The target was a density of 5.337 g/cm³, within 0.080 g/cm³, among 10 crystals that contain oxygen. Each candidate was calculated separately with MACE-MPA-0+D3(BJ) in MACE. The table below gave the known mean atomic mass of each candidate.

| candidate | structure | mean atomic mass (u) |
|---|---|---|
| CaTiO3 | cubic perovskite | 27.19 |
| Ba2TiSnO6 | Fm-3m | 53.72 |
| CaTi3Pb2O9 | P4mm | 49.47 |
| CaZr3Pb2O9 | P4mm | 58.14 |
| Zn3AlInO6 | R3m | 39.45 |
| NdIO | P4/nmm | 95.71 |
| Ba3Hf2TiO9 | P-3m1 | 64.06 |
| Mg4Zn3O7 | R-3m | 28.95 |
| VCu3O4 | I-42m | 38.20 |
| Sr2TaGaO6 | I4/m | 52.19 |

The choice of candidates followed earlier results for crystals that contain oxygen, in which a higher mean atomic mass mostly came with a higher density. The first candidate was CaTiO3, with a density of 3.915 g/cm³. A result that low called for a higher mean atomic mass. The next candidate, Ba2TiSnO6, with a mean atomic mass of 53.72 u, gave 6.611 g/cm³. A straight line through the last two results put the target at a mean atomic mass of about 41.18 u. Of the remaining candidates, Zn3AlInO6 (39.45 u) came nearest and gave 5.396 g/cm³. This crystal was the one sought, and no further candidates were examined.